I used PET-OMat-S in UPET to find which of 10 crystals of three elements reaches a Young's modulus of 156 GPa. The tolerance was 10 GPa, and each run covered one candidate.

The mean nearest-neighbour distance of every candidate is already known from earlier calculations. I have listed them below.

```
candidate          mean nearest-neighbour distance (Å)
Ni3PdSi4 (P2_1/m)                               2.3115
YCo6Ge6 (P6/mmm)                                2.4649
Mo3Si4Ge2 (C2/m)                                2.6101
Al4InN5 (Immm)                                  2.0325
Ti2NiCu (P4/nmm)                                2.5463
Hf5CN4 (R-3m)                                   2.2669
Mg2HgTe3 (I-4m2)                                2.8300
Zr3Ta3Sn4 (Amm2)                                2.8553
Ta2NbGe3 (P-3m1)                                2.6323
Al3GaAu2 (Pmmm)                                 2.6842
```

Among crystals of three elements, a larger mean nearest-neighbour distance mostly goes with a lower Young's modulus. That is what earlier results show. It guided my choice here. The first candidate is Hf5CN4. Its Young's modulus comes out as 370 GPa. That is too high. So the next candidate has a larger mean nearest-neighbour distance: Al3GaAu2, at 2.6842 Å. It gives 59 GPa. The last two results, on a straight line, reach the target at a mean nearest-neighbour distance near 2.5540 Å. Among the candidates left, Ti2NiCu is nearest with 2.5463 Å. It comes out at 165 GPa. That settles it, after three runs in total.